Finding the biaxial strain in the (100) plane that gives Nb3V2N5 (Amm2) a chosen density

Task: find the biaxial strain in the (100) plane at which Nb3V2N5 (Amm2) has a density of 7.120 g/cm³, give or take 0.020 g/cm³. Each run uses PET-OMat-S in UPET 0.3.1. Bear in mind that the runs are limited to -1, 0, +1 and +2 %.

At 0 %, the starting point, the value is 7.369 g/cm³.

The current value is too high. It is known that stretching a crystal usually lowers its density. This points towards +1 %, which gives 7.248 g/cm³.

On a straight line through the last two results, the target lies at about +2.1 %. At +2 %, the nearest available setting, we get 7.131 g/cm³.

The target is met, so the search finishes.